Which biaxial strain in the (001) plane gives HfTi2GeO8 (Pmm2) a band gap of 2.71 eV, within 0.03 eV, is the question here, and calculations with rev-vdW-DF2 in VASP 6.6.1 settle it. The structures we use had previously been relaxed with a different method, r2SCAN+rVV10. Only the settings -3, -2, -1 and 0 % enter the calculations, so the answer must come from among them.

We begin at 0 % and obtain 2.25 eV. The initial run, at the extreme setting, undershoots. Since nothing lies further out, the search continues inward with -1 %, which returns 2.47 eV. The two most recent runs define a straight line that meets the target at about -2.1 %. The run at -2 %, the nearest available setting, gives 2.70 eV. The search ends at -2 %, where 2.70 eV meets the target after three runs.